Among 15 films that contain platinum, the aim is one with a maximum atomic spin moment of 1.770 μB, give or take 0.090 μB. The maximum atomic spin moment is calculated with PBEsol in GPAW for one candidate after another.

For every candidate, the density of states near the Fermi level is known from previous calculations:

| candidate | crystal structure | film | DOS within 0.2 eV of the Fermi level (states/eV per atom) |
|---|---|---|---|
| Fe9Pt5Ru6(111) | – | 11 Å, Ru at the surface | 1.4 |
| Co2PtIr(100) | I-4m2 | 7.3 Å | 1.6 |
| Ni2Pt(001) | P2/m | 12.5 Å | 1.7 |
| CrPtSbP(10-10) | – | 7 Å, P at the surface | 0.6 |
| FePt2Mo(110) | P4/mmm | 7.7 Å | 0.9 |
| FeNi2Pt(110) | Pmmm | 4.2 Å | 1.0 |
| Co4NiPt2(100) | C2/m | 12.7 Å | 1.2 |
| Fe2Ni3Pt3(111) | – | 8 Å, Pt at the surface | 0.8 |
| VPt3(100) | I4/mmm | 5.8 Å | 1.1 |
| Fe3Pt(111) | Cu3Au type | 10.6 Å | 1.2 |
| Al2CoPt(001) | P2_1 | 4.7 Å | 0.8 |
| CrPtSb2(10-10) | P-3m1 | 14.3 Å | 0.5 |
| MnPtSb(110) | half-Heusler | 10.9 Å | 0.4 |
| Fe2Co2NiPt(010) | Amm2 | 3.6 Å | 1.4 |
| Co3Pt(111) | Cu3Au type | 8.3 Å | 1.1 |

Among films that contain platinum, a higher density of states near the Fermi level has mostly gone together with a smaller maximum atomic spin moment in earlier results, and that pattern guides the search.

A calculation for Fe2Co2NiPt(010) opens the search and yields 2.866 μB.

Too high, then. Next is Ni2Pt(001), whose density of states near the Fermi level of 1.7 states/eV per atom is higher, and it yields 0.841 μB.

Joining the last two results with a straight line points to a density of states near the Fermi level of roughly 1.6 states/eV per atom. That makes Co2PtIr(100), with 1.6 states/eV per atom, the next choice. It returns 1.774 μB.

This crystal fits, and the search ends here.